At which pressure does the lattice parameter c of Ni3Sn4 (C2/m) reach 5.03 Å, within 0.01 Å? Calculations with PBEsol in VASP answer this. The search is limited to the settings 0, 5, 10, 15 and 20 GPa, since runs are possible there and nowhere else.

The first run, at 0 GPa, gives 5.19 Å.

The current result is too high, and pressure usually shortens the lattice parameters. The search therefore continues with 5 GPa, which gives 5.13 Å.

A straight line through the last two runs reaches the target at about 13.3 GPa. The nearest available setting is 15 GPa, which gives 5.04 Å.

That lies within the tolerance around the target of 5.03 Å. The search stops here.